Our task is to find the biaxial strain in the (0001) plane at which ZnO (wurtzite) has a lattice thermal conductivity at 300 K of 47.4 W/(m K), within 0.1 W/(m K). We shall do this by running PBEsol calculations in VASP. Each calculation has to use one of the settings listed here: -0.8, 0, +0.8 and +1.6 %.

A first run at −0.8 % returns 48.2 W/(m K). Our first run sat at one end of the range of settings, and the value it gave was too high. The only way forward is towards the other end, so we try +0.8 % next and obtain 47.5 W/(m K). This is near enough to 47.4 W/(m K), so we stop after two runs.